For InAgAsCl (P3m1), I look for the biaxial strain in the (0001) plane at which the strain normal to the plane comes to -0.8 %, within 0.2 %, using PET-MAD-S 1.6 in UPET 0.3.1. The available runs cover -2, -1, +1 and +2 %, with nothing in between.

My first run is at -2 %. It gives 1.8 %. At this point the result is too high, and a crystal that is stretched in a plane usually gets thinner across it. That points to +1 %, and the run there gives -0.9 %. It falls within the tolerance, which ends the search after two runs.